The question is which share of O replaced by N brings the maximum atomic spin moment of NbCrO4 (I-4m2) to 2.55 μB within 0.03 μB. It is answered by runs with r2SCAN in VASP 6.6.1. Results can be obtained at 0, 5, 12.5 and 25 % only.

A first calculation at 5 % yields 2.73 μB. The result lies above the target. The direction is not yet known from a single run. A second run at 12.5 % gives 2.54 μB. This is within the tolerance of the target. The search ends with two runs in total. The runs, interpolated, place exactly 2.55 μB near 12.11 %.